## Tuning the volume per atom of Ba2CuO2F (R-3m) by biaxial strain in the (0001) plane

The goal is a volume per atom of 22.58 Å³ for Ba2CuO2F (R-3m), within 0.03 Å³. We vary the biaxial strain in the (0001) plane and calculate with SevenNet-l3i5 in SevenNet 0.13.0. Calculations are available only at -1, 0, +1 and +2 %.

A first run at 0 % yields 22.67 Å³.

The value so far is too high. Since stretching a crystal usually gives it more volume, the next run uses −1 %. It gives 22.52 Å³.

No setting meets the tolerance. The target of 22.58 Å³ lies between the results for −1 % and 0 %, two neighbouring settings. The closer one is −1 %, with 22.52 Å³. A straight line between the two results reaches the target near −0.6 %.